How to screen films that contain aluminium for a target electron affinity

Here we look for a crystal with an electron affinity of 4.12 eV, within 0.05 eV, among 14 films that contain aluminium. One candidate at a time is calculated with PBE+D3(BJ) using SIESTA 5.4.2. Before these calculations, the crystal structures had been relaxed with PBE.

The table below collects the band gap for all candidates, known from earlier calculations.

```
candidate,crystal structure,film,band gap (eV)
Al4C3(11-20),R-3m,8.4 Å,0.937
Ga3AlAs4(010),Cm,4.1 Å,1.792
Al2Ga3Sb5(100),I-4m2,4.4 Å,1.116
Al2Ga3As4P(11-20),R3m,8.1 Å,1.203
AlGa2As2P(11-20),P3m1,6.0 Å,0.426
Al3Ga2As5(100),I-4m2,4.1 Å,1.882
Al3GaAs3P(11-20),R3m,4.0 Å,1.982
Al4SbAsP2(010),Cm,10.1 Å,0.687
AlGaPN(11-20),R3m,3.5 Å,2.512
AlGaCu2O4(11-20),P-3m1,7.4 Å,0.969
AlN(10-10),wurtzite,5.4 Å,2.619
InAlN2(100),Pna2_1,8.6 Å,1.024
AlIn4As3P2(11-20),R3m,4.2 Å,1.870
MgAlInO4(11-20),R3m,6.6 Å,1.788
```

What do earlier results for films that contain aluminium tell us? Mostly, a larger band gap goes together with a smaller electron affinity, and we will let this guide the choice.

1. First on the list is AlGa2As2P(11-20), which gives an electron affinity of 4.77 eV.
2. Because the result is too high, we choose Al2Ga3As4P(11-20), whose band gap of 1.203 eV is larger. Its result is 3.93 eV.
3. A straight line through the last two results puts the target at a band gap of about 1.027 eV. Among the crystals left, InAlN2(100) comes nearest (1.024 eV), and it gives 4.13 eV.

Here we have found the crystal we wanted, after three runs.